The task is to identify, among 10 crystals of space group Pmn2_1 that contain oxygen, a crystal whose volume per atom equals 23.8 Å³ within 0.5 Å³. Calculations are performed with PBEsol in the unnamed plane-wave code for one candidate at a time.

The candidates are listed below together with their mean atomic mass, which is known beforehand.

| candidate | mean atomic mass (u) |
|---|---|
| Li3PO4 | 14.47 |
| HfSiO4 | 45.10 |
| LaTaO4 | 63.98 |
| YSc3O6 | 31.98 |
| AlHO2 | 15.00 |
| TiCrO4 | 27.31 |
| TiMnO4 | 27.80 |
| ScTiO3 | 28.16 |
| CaMgO2 | 24.10 |
| YTaO4 | 55.64 |

For crystals of space group Pmn2_1 that contain oxygen, earlier results indicate that a higher mean atomic mass mostly comes with a larger volume per atom, so the next candidate is picked accordingly.

We begin with YTaO4, and the calculation gives 21.7 Å³. The result is below the target, so we continue with LaTaO4, a candidate with a higher mean atomic mass (63.98 u), and obtain 24.0 Å³. Since the value falls inside the tolerance, the search ends here with this crystal as the one sought.